To find an ionisation energy of 6.04 eV, within 0.20 eV, among 13 films with (110) faces that contain nitrogen, we calculate the ionisation energy of single candidates in turn, with r2SCAN in VASP. Below is the band gap of each candidate, taken from earlier calculations.

\begin{tabular}{lrrr}
\hline
candidate & crystal structure & film & band gap (eV) \\
\hline
GaN(110) & zinc blende & 6.4 Å & 2.0 \\
InN(110) & zinc blende & 12.5 Å & 0.5 \\
H4BrN(110) & P-43m & 8.4 Å & 4.3 \\
Mg3BN3(110) & P4/mmm & 4.4 Å & 1.4 \\
BN(110) & zinc blende & 6.4 Å & 2.8 \\
ScInN2(110) & P4/mmm & 9.1 Å & 0.3 \\
Si2N2O(110) & Cmc2\_1 & 9.4 Å & 4.2 \\
Al2Ga3N5(110) & – & 8 Å, Al at the surface & 0.3 \\
Ca2AuN(110) & Cmcm & 6.8 Å & 0.3 \\
Ga3AsN2(110) & Cmc2\_1 & 10.3 Å & 1.5 \\
Al3As2N(110) & – & 12 Å, N at the surface & 0.3 \\
YN(110) & rock salt & 10.3 Å & 0.9 \\
CuPN2(110) & I-42d & 6.2 Å & 1.7 \\
\hline
\end{tabular}

Among films with (110) faces that contain nitrogen, a larger band gap has mostly gone together with a higher ionisation energy in earlier results, and this guides our choice.

The search opens with InN(110). Its ionisation energy is 5.30 eV.

This is too low, so we turn to a crystal with a larger band gap: Mg3BN3(110), whose band gap is 1.4 eV. It gives 4.29 eV.

The value for Mg3BN3(110) lies further from the target, which the rule of thumb did not predict. So the band gap is not all that matters, and we go on. Since we are below the target, we choose a crystal with a larger band gap. BN(110), at 2.8 eV, gives 6.79 eV.

By a straight-line estimate, we want a band gap of about 2.4 eV. The remaining candidate closest to this is GaN(110), at 2.0 eV, and it gives 5.97 eV.

The search is finished, since this crystal comes close enough to 6.04 eV. It took four runs.